We ask at which strain along [111] under uniaxial stress the volume per atom of CaRh2O4 (spinel) reaches 13.10 Å³, within 0.01 Å³. We answer this with SevenNet-l3i5 calculations in SevenNet. Calculations are available only at 0, +1.5, +3 and +4.5 %.

We start at 0 %. This gives 12.98 Å³.
The result to date is too low. The next step follows from the fact that stretching a crystal usually gives it more volume. Setting +3 % gives 13.06 Å³.
We draw a straight line through the last two results. It reaches the target at about +4.5 %. At +4.5 %, the nearest option, we obtain 13.10 Å³.
It matches 13.10 Å³ within the tolerance. The search ends after three runs.